The search concerned Na (bcc): at which pressure would its Fermi velocity be 11.974 ×10⁵ m/s, within 0.030 ×10⁵ m/s? It was carried out with WC in SIESTA. Calculations could be performed at 0, 2, 4 and 8 GPa, and at these settings alone.

A first run was made at 0 GPa. It gave 11.273 ×10⁵ m/s. The opening run sat at the limit of the available settings and fell short of the target. With every remaining setting lying on one side, 2 GPa followed and gave 11.471 ×10⁵ m/s.

A straight line through the two most recent runs met the target at roughly 7.1 GPa. Since 8 GPa was the nearest available setting, it was taken next. It gave 11.972 ×10⁵ m/s. It fell within the tolerance, so the search stopped at this point.